This example shows how to search for the strain along [0001] under uniaxial stress that brings the minimum direct gap of GaN (wurtzite) to 2.72 eV, within 0.01 eV. Each run is an HSE06@PBE calculation in GPAW. Before these calculations, the crystal structures were relaxed with a different method, PBE. Only the following settings are available for the runs: -2, -1, 0, +1 and +2 %.

Starting at 0 %, we obtain 2.92 eV. Since the result is too high and one point tells us nothing about the direction, we add a run at +2 %. This gives 2.73 eV. That is close enough to the target of 2.72 eV, and we can stop.